Out of 11 crystals that contain arsenic, the goal is one with a band gap of 1.7 eV, within 0.1 eV. Candidates are calculated one after another with r2SCAN in GPAW 26.7.0. Before these calculations, the structures had been relaxed with a different method, PBE.

The mean atomic mass is already known for every candidate, as listed below.

```
candidate           mean atomic mass (u)
Cd2AsBr (P3m1)                     94.91
Al5GaAs5P (Pm)                     50.85
GaAlAs2 (Pmn2_1)                   61.64
ZrAs (rock salt)                   83.07
Al3Ga3As2P4 (Pmm2)                 46.99
Al8Sb3As3P2 (P3m1)                 54.24
AlIn2As2P (I-4m2)                  72.91
Al4SbAs3 (Pmm2)                    56.81
Al4Sb2AsP (Fmm2)                   57.17
Al3InB2As6 (Cm)                    55.58
Nb2AsPO10 (P-4m2)                  32.26
```

For crystals that contain arsenic, previous results suggest that the mean atomic mass and the band gap tend to move in opposite directions. So a candidate with a higher mean atomic mass is likely to have a smaller band gap.

First up is ZrAs, with a band gap of 0.0 eV. The result is below the target, so I moved to a crystal with a lower mean atomic mass, namely Al8Sb3As3P2 (54.24 u). That gives 0.5 eV. To bring the value up, the next candidate needs a lower mean atomic mass. That is Nb2AsPO10, with 32.26 u, which gives 3.6 eV. Drawing a straight line through the last two points, the target sits near a mean atomic mass of 45.73 u. The closest remaining crystal is Al3Ga3As2P4, at 46.99 u, which gives 1.7 eV. So this crystal is the one, found after four runs.